The objective is a volume per atom of 23.83 Å³ for In2CdS4 (Ama2), to within 0.20 Å³, by adjusting the share of In replaced by Ga. Each run is an r2SCAN calculation in VASP 6.6.1. Only the following settings can be evaluated: 0, 25, 50, 75 and 100 %.

At 50 %, the initial run gives 24.81 Å³.
This is above the target. As a single run does not show in which direction to move, a second run is made at 75 %. It gives 23.84 Å³.
This meets the tolerance, and the search is complete after two runs.